**A chosen volume per atom sought among crystals that contain bromine**

Calculations with PET-OMAD-S in UPET were used to find, among 11 crystals that contain bromine, one whose volume per atom is 36.0 Å³, within 0.6 Å³. One candidate was calculated at a time. For each candidate, the mean atomic mass, which was known beforehand, is given in the following table.

| candidate | structure | mean atomic mass (u) |
|---|---|---|
| NaLiBr2 | P4/mmm | 47.43 |
| Na2BrF | P4/mmm | 36.22 |
| RbHgBr3 | cubic perovskite | 105.15 |
| Cs3KBr4 | Pm-3m | 94.68 |
| CsCaBr3 | P6_3/mmc | 82.54 |
| Rb4Br3Cl | Pm-3m | 77.13 |
| Zn2AsBr | R3m | 71.40 |
| CaBr2 | Pnnm | 66.63 |
| Rb2TiBr2Cl4 | Imm2 | 57.82 |
| CsMgBr3 | P6_3/mmc | 79.39 |
| Na4TlBrCl4 | R-3m | 51.80 |

Among crystals that contain bromine, earlier results indicate that the volume per atom is mostly larger where the mean atomic mass is higher. This served as a guide in the search.

The search was started with CsMgBr3, which gave 31.9 Å³. To bring the result up, Cs3KBr4 was taken next, as its mean atomic mass of 94.68 u is higher. It gave 44.2 Å³. The last two results, joined by a straight line, reach the target at a mean atomic mass of about 84.49 u. The candidate nearest to this, CsCaBr3 (82.54 u), gave 36.2 Å³. The target of 36.0 Å³ is met within the tolerance, so this crystal is the one that was sought.